Finding a crystal with a target minimum direct gap among crystals that contain cadmium

Suppose we need a crystal with a minimum direct gap of 1.172 eV, within 0.100 eV, and we have 10 crystals that contain cadmium to choose from. The minimum direct gap is calculated with PBE in GPAW, one candidate at a time. The formation energy of each candidate is already known from earlier calculations, and the table below lists it.

```
candidate	formation energy (eV/atom)
Mg3Zn4CdSe8 (Pm)	-0.89
Cd2Pb2Se3S (Pm)	-0.51
CdSi2GeO7 (C2)	-2.04
ZnAl4CdO8 (F-43m)	-2.47
Cd5HgTe6 (P3m1)	-0.41
MgCd3SeS3 (Pm)	-0.83
Zn3Cd5S8 (Cm)	-0.70
CsYCdSe3 (Cmcm)	-1.39
Sr2CdP2 (Ibam)	-0.86
ZnCd2Te2Se (I-4m2)	-0.51
```

To choose among the candidates, we rely on earlier results for crystals that contain cadmium. In those, a higher formation energy has mostly been accompanied by a smaller minimum direct gap. For ZnCd2Te2Se, the first candidate, the result is 0.554 eV. This is too low, so we next try a crystal with a lower formation energy: Mg3Zn4CdSe8, whose formation energy is -0.89 eV/atom. It gives 1.422 eV. From a linear estimate based on the last two results, the target lies at a formation energy of about -0.78 eV/atom. Among those left, MgCd3SeS3 is nearest (-0.83 eV/atom) and gives 1.238 eV. So this is the crystal we were looking for, with a result close enough to 1.172 eV. The search took three runs.